# Selection among crystals that contain yttrium by band gap

The aim is to identify, among 9 crystals that contain yttrium, a crystal whose band gap is 1.641 eV within 0.100 eV. Candidates are calculated sequentially with WC, using FLEUR MaX-R8.1. The crystal structures had been relaxed beforehand with PBE.

The candidates and their known mean atomic mass are listed below.

| candidate | structure | mean atomic mass (u) |
|---|---|---|
| Ba2YNbO6 | Fm-3m | 55 |
| Y4PSe3 | Pm-3m | 78 |
| YAl3N4 | Cmmm | 28 |
| Y3Al2 | P4_2/mnm | 64 |
| YScAlN3 | Pmmm | 34 |
| LuYBiP | R3m | 126 |
| BaCaYTaO6 | F-43m | 54 |
| YSc3Cu4 | Im-3m | 60 |
| La2LuYO6 | P3m1 | 64 |

Among crystals that contain yttrium, a higher mean atomic mass has in earlier results mostly gone with a smaller band gap, and the choice is made accordingly.

The first candidate is YScAlN3, with a calculated band gap of 0.493 eV. The result is too low. The next candidate therefore has a lower mean atomic mass: YAl3N4, at 28 u, which gives 1.686 eV. The result agrees with the target of 1.641 eV within the tolerance, and this crystal is therefore the one that was sought.